At what biaxial strain in the (001) plane does the density of RuOsB4 (Pmm2) reach 10.26 g/cm³, within 0.03 g/cm³? Calculations with MACE-MPA-0 in MACE 0.3.16 are used to answer this. The settings open to calculation are restricted to -2, -1, 0, +1 and +2 %.

The initial run is made at 0 % and gives 10.35 g/cm³. The last value was too high, and stretching a crystal usually lowers its density. Accordingly, +1 % is tried next and yields 10.20 g/cm³. No available setting meets the target. Settings 0 % and +1 % are adjacent and bracket 10.26 g/cm³, yet both miss it by more than the tolerance. The nearer result, 10.20 g/cm³, comes from +1 %, and a straight line between the two results crosses the target at roughly +0.6 %.